Which of the crystals of 5 elements has the wanted effective electron mass

Which of 13 crystals of 5 elements has an effective electron mass of 0.08 mₑ, within 0.02 mₑ? The effective electron mass is calculated for one candidate at a time, with PBEsol in VASP 6.6.1.

The table below shows the band gap for each candidate. The values come from earlier calculations.

| candidate | band gap (eV) |
|---|---|
| Na2CaYCuS4 (P-42m) | 1.52 |
| Sr2Cu2SeOF2 (P4mm) | 0.43 |
| ZnCdCu4Si2Se8 (Pm) | 0.42 |
| Ba2Sr2Zr3HfO12 (P4mm) | 3.26 |
| ZrHfSnPbO6 (Imm2) | 1.50 |
| BaCaMgTeO6 (F-43m) | 2.40 |
| Al5In3Sb2As2P4 (Cm) | 0.54 |
| Lu2TaNbSi4O16 (P-4m2) | 2.84 |
| ScAl2Ga2InN6 (Cm) | 2.00 |
| BaSr3Zr2Sn2O12 (I4mm) | 2.61 |
| Pd3PtTe2Se2S4 (P1) | 0.78 |
| Al3GaGeSb2Te (Cm) | 0.62 |
| Zn2Cd2TeSe2S (P31m) | 0.80 |

Earlier results for crystals of 5 elements show a trend. Those with a larger band gap mostly have a larger effective electron mass. We use this to guide the choice.

For ZrHfSnPbO6, the first candidate, the calculated effective electron mass is 0.32 mₑ.

This is too high, so the next candidate has a smaller band gap: Zn2Cd2TeSe2S, with 0.80 eV. It gives 0.09 mₑ.

This matches the target of 0.08 mₑ. The search stops with this crystal.